Using rVV10 in Quantum ESPRESSO, candidates from 12 crystals of space group P-6m2 are calculated one after another to find a mean nearest-neighbour distance of 2.510 Å, within 0.040 Å. Each candidate's mean atomic mass, known beforehand, appears in the table below.

| candidate | mean atomic mass (u) |
|---|---|
| B2PN | 16.65 |
| BP | 20.89 |
| WMoTe4 | 131.70 |
| AlBAs2 | 46.91 |
| AlBP2 | 24.93 |
| ScPbPI2 | 107.39 |
| WMoSe4 | 99.28 |
| In2PN | 68.66 |
| WMoS4 | 68.01 |
| AlBN2 | 16.45 |
| AlBSb2 | 70.33 |
| ReSnS4 | 72.19 |

Guiding the choice is a trend seen in earlier results for crystals of space group P-6m2, where a higher mean atomic mass mostly goes with a larger mean nearest-neighbour distance. Starting with B2PN, the calculation gives 1.694 Å. This is too low, so a crystal with a higher mean atomic mass is next: WMoSe4, with 99.28 u. It gives 2.570 Å. Too high. Next comes ReSnS4, whose mean atomic mass is lower, at 72.19 u, and its result is 2.532 Å. Its value matches the target of 2.510 Å within the tolerance, so the search ends here.